**The maximum zone-centre phonon frequency without LO shift of crystals that contain molybdenum and a search for a chosen value**

The task is to pick, from 11 crystals that contain molybdenum, one with a maximum zone-centre phonon frequency without LO shift of 292.5 cm⁻¹, allowing 20.0 cm⁻¹ either way. The maximum zone-centre phonon frequency without LO shift of each candidate is calculated with PBEsol in the unnamed code, one at a time. The following table gives, for each candidate, the mean nearest-neighbour distance found in earlier calculations.

```
candidate  structure  mean nearest-neighbour distance (Å)
RuMo2         I4/mmm                               2.6548
TaCo2Mo         Cmmm                               2.6238
AlMo4SiN2      P-6m2                               2.2713
Ti2RuMo       P4/mmm                               2.6621
Ti2NbMoN2       Imm2                               2.0330
TaMo3N4        P-6m2                               2.1623
TaWMo2As4       Pmm2                               2.5448
TaNbMo2         P2/m                               2.7405
Al2RhMo       P4/mmm                               2.6349
ZrMoN2        P4/mmm                               2.2075
VMo3           Fm-3m                               2.6727
```

For crystals that contain molybdenum, earlier results show that the mean nearest-neighbour distance and the maximum zone-centre phonon frequency without LO shift mostly move in opposite directions, so that a larger mean nearest-neighbour distance goes with a lower maximum zone-centre phonon frequency without LO shift. We used this trend to pick the next candidate. Our first choice is TaMo3N4, with a calculated maximum zone-centre phonon frequency without LO shift of 633.8 cm⁻¹. We need to bring the value down, so the next crystal should have a larger mean nearest-neighbour distance. We pick VMo3 (2.6727 Å) and get 279.1 cm⁻¹. This is the crystal we were looking for, so the search ends here after two runs.